## Notes on pressure and the target lattice parameter c of BaSrRu2O6 (Imm2)

The lattice parameter c of BaSrRu2O6 (Imm2) should come to 5.676 Å (tolerance 0.008 Å). The pressure is varied, and each setting is calculated with MACE-MPA-0 in MACE. Calculations are limited to 0, 5, 10 and 20 GPa.

The first setting tried is 0 GPa, which gives 5.729 Å.

Current value too high. As pressure usually shortens the lattice parameters, 5 GPa is the setting to try now. It gives 5.681 Å. This meets the target of 5.676 Å. Search ends.